### Looking through films with (0001) faces for the right ionisation energy

To find which of 12 films with (0001) faces reaches an ionisation energy of 6.4 eV (within 0.2 eV), I calculated candidates one after the other using PBE in CP2K. These calculations start from structures that had already been relaxed with PBEsol. Here is the band gap for each candidate, taken from earlier calculations:

| candidate | crystal structure | film | band gap (eV) |
|---|---|---|---|
| LiNbO3(0001) | R-3 | 14.2 Å | 3.985 |
| GaInO3(0001) | R-3 | 18.8 Å | 1.715 |
| TiNiO3(0001) | R-3 | 9.0 Å | 0.817 |
| Mg2Pt3O8(0001) | R-3m | 9.7 Å | 1.796 |
| Si15P2N18(0001) | – | 7 Å, P at the surface | 1.453 |
| Ge(0001) | P6_3/mmc | 13.1 Å, H-capped | 0.218 |
| Sn3N4(0001) | P6_3/m | 6.9 Å | 0.223 |
| GeO2(0001) | P3_221 | 15.2 Å | 3.485 |
| SiO2(0001) | P3_221 | 7.3 Å | 3.875 |
| ScGa3O6(0001) | – | 9 Å, Sc at the surface | 2.649 |
| In2O3(0001) | R-3c | 12.1 Å | 1.306 |
| Na3Sb(0001) | P6_3/mmc | 14.2 Å | 0.599 |

Among films with (0001) faces, a larger band gap has mostly gone with a higher ionisation energy in earlier results. That steered which candidate I picked next.

Ge(0001) came first and gave 4.3 eV.

To bring the value up, I chose Mg2Pt3O8(0001), with a larger band gap of 1.796 eV, and it gave 7.0 eV.

Drawing a straight line through the last two points suggests a band gap of roughly 1.445 eV. The closest remaining candidate is Si15P2N18(0001), at 1.453 eV, which gave 5.9 eV.

Going by a straight line through the last two results, a band gap of about 1.609 eV should hit the target. That made GaInO3(0001), with 1.715 eV, the next choice, and it gave 6.3 eV.

That matches the target of 6.4 eV, so the search among the crystals ended here after four runs.